# Which of the crystals of space group I-42m has the wanted maximum zone-centre phonon frequency without LO shift?

This search covers 12 crystals of space group I-42m. The target is a maximum zone-centre phonon frequency without LO shift of 685.87 cm⁻¹, within 10.00 cm⁻¹. We run SevenNet-l3i5 in SevenNet for one candidate at a time. Earlier calculations give the volume per atom of each candidate. The table lists them.

| candidate | volume per atom (Å³) |
|---|---|
| ZrHf3O8 | 11.4 |
| BaSrRu2O6 | 13.1 |
| NaScZr2O6 | 13.0 |
| NaMn2InSe4 | 28.6 |
| SrRu2PbO6 | 12.6 |
| SrNbAl2O6 | 10.3 |
| SrTiAl2O6 | 10.2 |
| KScNb2O6 | 12.5 |
| SrHfAl2O6 | 10.3 |
| Ag2AuAsO4 | 15.4 |
| SrZrAl2O6 | 10.4 |
| BaHfAl2O6 | 11.0 |

This rule holds for crystals of space group I-42m in earlier results: if the volume per atom is larger, the maximum zone-centre phonon frequency without LO shift is mostly lower. It guides the search.

Candidate 1 is SrNbAl2O6. We get a maximum zone-centre phonon frequency without LO shift of 707.69 cm⁻¹. This is too high. So we pick a crystal with a larger volume per atom: ZrHf3O8, with 11.4 Å³. It gives 694.31 cm⁻¹. This matches the target of 685.87 cm⁻¹. The search ends here.